Among 9 crystals that contain gallium, one with a formation energy of -0.265 eV/atom is sought. The tolerance is 0.050 eV/atom. Candidates are calculated one after the other with WC in SIESTA.

Each candidate already has a calculated volume per atom. The values are as follows.

| candidate | structure | volume per atom (Å³) |
|---|---|---|
| Li3AlGa2S6 | C2/m | 16.32 |
| GaInBiAs | Pmm2 | 30.45 |
| Ga2Se3 | R-3c | 21.95 |
| Al2Ga3InAs6 | P3m1 | 24.15 |
| Ga3CuP2Se2 | P-4m2 | 21.33 |
| NaGaSi | P4/nmm | 20.90 |
| GaIn2AsP2 | Imm2 | 24.85 |
| GaIn2Cu3O6 | C2/m | 12.86 |
| Y3GaN4 | R-3m | 13.18 |

The candidates are crystals that contain gallium. For such crystals that contain gallium, earlier results link a larger volume per atom with a higher formation energy in most cases. The choice relies on this link.

The first candidate is Li3AlGa2S6. Its formation energy comes out at -1.125 eV/atom.

The value falls short. A larger volume per atom should help. GaIn2AsP2 has 24.85 Å³ and gives -0.232 eV/atom.

This crystal is the one sought. The search ends.